Finding the biaxial strain in the (100) plane that gives FeSe2 (Pnnm) a set band gap

Search over biaxial strain in the (100) plane for FeSe2 (Pnnm): the band gap should come to 0.653 eV within 0.010 eV. Calculations: TASK, GPAW. Geometry relaxation was done separately, with PBEsol. The available settings are -2.4, -1.2, 0, +1.2 and +2.4 %, and no runs can be made at other values.

Initial setting -1.2 % gives 0.755 eV.

The value is above the target, and the direction is not yet known. Second run at -2.4 % gives 0.658 eV. That is near enough to 0.653 eV, so the search ends after two runs.